Question: at which strain along [110] under uniaxial stress does the volume per atom of Mg2Si (antifluorite) reach 21.348 Å³, within 0.020 Å³? Calculations with PBE in GPAW answer it. Calculations can be done at -2.25, -1.5, -0.75 and 0 % and at no other settings.

A first run at 0 % yields 21.446 Å³. Stretching a crystal usually gives it more volume. With the current value too high, the next setting is -1.5 %, which yields 21.239 Å³. The linear estimate from the last two runs is about -0.71 %, so the next run is at -0.75 %, the nearest setting: 21.342 Å³. The target, 21.348 Å³, is reached within tolerance, so the search ends here after three runs.